A mean nearest-neighbour distance of 2.058 Å, to within 0.030 Å, is sought among 12 crystals of space group P-3m1 that contain oxygen. One candidate at a time is calculated with SevenNet-l3i5+D3(BJ) in SevenNet. The following table gives the mean atomic mass, already known, for every candidate.

\begin{tabular}{lr}
\hline
candidate & mean atomic mass (u) \\
\hline
CdH2O2 & 29 \\
Zr2TiO6 & 36 \\
ScAl2InO6 & 31 \\
ScInCu2O4 & 44 \\
ScGaIn2O6 & 44 \\
Mg3H4O5 & 13 \\
ScGaCu2O4 & 38 \\
Mg2ZnO3 & 27 \\
Zr2GeO6 & 39 \\
Sr5Ta2Nb2O15 & 51 \\
NaLi3C2O6 & 14 \\
ScAlCu2O4 & 33 \\
\hline
\end{tabular}

Earlier results for crystals of space group P-3m1 that contain oxygen show that a higher mean atomic mass mostly goes with a larger mean nearest-neighbour distance. This is used to guide the choice of candidates. The first candidate is ScGaCu2O4, and its mean nearest-neighbour distance comes out as 1.894 Å. Since the result is too low, a higher mean atomic mass is required. The candidate ScInCu2O4 (44 u) gives 1.915 Å. Too low a value calls for a higher mean atomic mass, and Sr5Ta2Nb2O15, with 51 u, is calculated next, yielding 2.070 Å. This crystal is accordingly taken as the one that was looked for, and no further crystals are examined.